The thickness of a film with (10-10) faces at which Zn5Au (P-62m) reaches a target work function

For Zn5Au (P-62m), we search for the thickness of a film with (10-10) faces that brings the work function to 4.365 eV. A result within 0.020 eV counts as a match. The method is vdW-DF2, and the program is VASP. Before these calculations, the structures had been relaxed with a different method, r2SCAN. Only the following settings are possible for the runs: 4.1, 8.2, 12.4 and 16.5 Å.

We begin with a run at 4.1 Å. It gives 4.494 eV. The search started at one end of the range, and the result was too high. That leaves only the settings on one side. I chose 12.4 Å for the next run. The result was 4.225 eV.

The target falls between the runs at 4.1 Å and 12.4 Å. The next run is at 8.2 Å, in between. It gives 4.375 eV. This is within the tolerance, and the search is finished.

Table of all runs, in the order they were carried out:

```
thickness (Å)  work function (eV)
4.1                         4.494
12.4                        4.225
8.2                         4.375
```